Finding the strain along [100] under uniaxial stress at which ZrHfTi2Si4Ge4 (C2) reaches a given density

Consider ZrHfTi2Si4Ge4 (C2). Calculations with PBEsol in GPAW are used to find the strain along [100] under uniaxial stress at which its density equals 6.690 g/cm³, to within 0.010 g/cm³. We are restricted to the settings -2.4, -1.2, 0, +1.2 and +2.4 %, and no other runs can be performed.

A first calculation at 0 % yields 6.745 g/cm³.
So far the value is too high. Since stretching a crystal usually lowers its density, the next setting should lie on the side that corrects this, and we therefore try +1.2 %, which gives 6.693 g/cm³.
This falls within the tolerance, and with it the search ends after two runs in all.